I looked for a crystal among 9 crystals of space group P-3m1 that contain iodine whose formation energy is −0.13 eV/atom, allowing 0.03 eV/atom either way, using PBE+D3(BJ) in VASP 6.6.1 on one candidate at a time.

Below is the mean nearest-neighbour distance of each candidate, taken from earlier calculations.

```
candidate  mean nearest-neighbour distance (Å)
GaBiI                                   2.9546
GaPI                                    2.6413
CuB2I8                                  2.2971
InCuI4                                  2.9333
GaSbI                                   2.9217
InAgI4                                  3.0132
CdI2                                    3.0006
Sn3PbI8                                 3.1928
InAuI4                                  3.0086
```

In earlier results for crystals of space group P-3m1 that contain iodine, the mean nearest-neighbour distance and the formation energy mostly move in opposite directions, with a larger mean nearest-neighbour distance usually meaning a lower formation energy. This guides my choice. For CdI2, the first candidate, I get −0.86 eV/atom. That is too low, so I take a crystal with a smaller mean nearest-neighbour distance: CuB2I8, with 2.2971 Å. It gives −0.15 eV/atom. So this is the one, found after two runs.